In this exercise, the effective electron mass of 11 crystals of space group I-42m is calculated one candidate at a time, using PBE in Quantum ESPRESSO 7.5, until one comes within 0.090 mₑ of 2.963 mₑ. Earlier calculations give the band gap of each candidate, as listed in the table below.

| candidate | band gap (eV) |
|---|---|
| LuScAl2O6 | 3.1 |
| Mg2ZnCdS4 | 2.3 |
| LaAl2BiO6 | 2.6 |
| TiAl2PbO6 | 1.0 |
| Mg4TeSe2S | 2.4 |
| Rb3NbO8 | 2.8 |
| Zr2HfTiO8 | 3.4 |
| K3NbO8 | 2.8 |
| Al4As3N | 0.7 |
| Cs3NbO8 | 2.9 |
| Li2Cu2SnS4 | 0.4 |

Among crystals of space group I-42m, a larger band gap has mostly gone with a larger effective electron mass in earlier results. This helps us decide which candidate to try. First, LuScAl2O6 is calculated, giving an effective electron mass of 1.329 mₑ. Too low. A larger band gap should help, so Zr2HfTiO8 is next, with a band gap of 3.4 eV. It gives 2.969 mₑ. As this falls within the tolerance, the search ends with this crystal, after two runs in total.